Out of 11 crystals of space group Pmm2 that contain iodine, one with a band gap of 1.559 eV is wanted, within 0.060 eV. The band gap of each candidate is calculated separately, with PBEsol in Quantum ESPRESSO 7.5.

Earlier calculations give the volume per atom of each candidate, as listed below.

| candidate | volume per atom (Å³) |
|---|---|
| MgCuPI | 24.97 |
| CuAuICl | 25.36 |
| AgAsPI | 22.79 |
| MgZnPI | 27.27 |
| CuAuIBr | 27.02 |
| BaCaAsI | 46.23 |
| KCuAgI3 | 32.24 |
| Ca2Mg2As2IBr | 33.84 |
| KLiAgI3 | 34.45 |
| MgNiPI | 23.68 |
| CaMgAsI | 35.72 |

For crystals of space group Pmm2 that contain iodine, earlier results indicate that the band gap is mostly larger where the volume per atom is larger. The choice of candidates follows this trend. First, MgZnPI is calculated, giving 1.440 eV. That is too low. A candidate with a larger volume per atom is needed, so KCuAgI3 (32.24 Å³) comes next and gives 1.518 eV. This is the crystal the search was looking for.